**Which biaxial strain in the (0001) plane gives LaNi3 (R-3m) the in-plane stress we want**

Take LaNi3 (R-3m). Which biaxial strain in the (0001) plane gives it an in-plane stress of 1.061 GPa, to within 0.200 GPa? We'll find out by running PBEsol in VASP 6.6.1. Runs are possible at -1, -0.5, +0.5 and +1 %. That's the full list.

The first run is at -0.5 %, and it gives -1.186 GPa.

Right now we are too low. Here is the physics: more stretching needs more tensile stress. That points to +0.5 %. The result is 1.124 GPa.

That is close enough to 1.061 GPa. The search is done after two runs.